Setting the electron affinity of HfO2 (I4_1/amd) through the choice of thickness of a film with (001) faces

Which thickness of a film with (001) faces gives HfO2 (I4_1/amd) an electron affinity of 2.39 eV, within 0.02 eV? Runs with PBE in GPAW 26.7.0 settle it. Calculations are limited to the settings 5.3, 7.9, 10.6 and 13.2 Å.

We start at 5.3 Å and obtain 2.09 eV. The first run used an end setting of the range and its result was too low, so only settings on one side remain. The next is 10.6 Å, which gives 2.35 eV. The change helped but was not enough. At 13.2 Å, further along, the result is 2.40 eV. That meets the target 2.39 eV within the tolerance. Search complete after three runs.